We searched 9 crystals that contain molybdenum for one with a maximum zone-centre phonon frequency without LO shift of 360 cm⁻¹, within 30 cm⁻¹, computing the maximum zone-centre phonon frequency without LO shift of each candidate in turn with PET-MAD-S 1.6 in UPET 0.3.1. Below, each candidate is shown with its known mean atomic mass.

```
candidate,mean atomic mass (u)
MoTeO6 (Cmmm),40
ReWMoS9 (P3m1),63
TaMo2 (I4/mmm),124
Mo2SiP (P-6m2),63
HfMoAs4 (Cm),96
ZrMoCN (P-3m1),53
W3MoSe12 (P4),100
Nb2MoO8 (Cmm2),37
W3MoO12 (Amm2),52
```

Earlier results for crystals that contain molybdenum show that those with a higher mean atomic mass mostly have a lower maximum zone-centre phonon frequency without LO shift, which guides the choice among these candidates.

A first calculation for W3MoO12 yields a maximum zone-centre phonon frequency without LO shift of 1021 cm⁻¹.

This is too high, so we turned to a crystal with a higher mean atomic mass: TaMo2, whose mean atomic mass is 124 u, gives 245 cm⁻¹.

The value is below the target, and the next candidate therefore has a lower mean atomic mass. For W3MoSe12, with 100 u, the result is 366 cm⁻¹.

With this the target of 360 cm⁻¹ is met within the tolerance, and this crystal is the answer.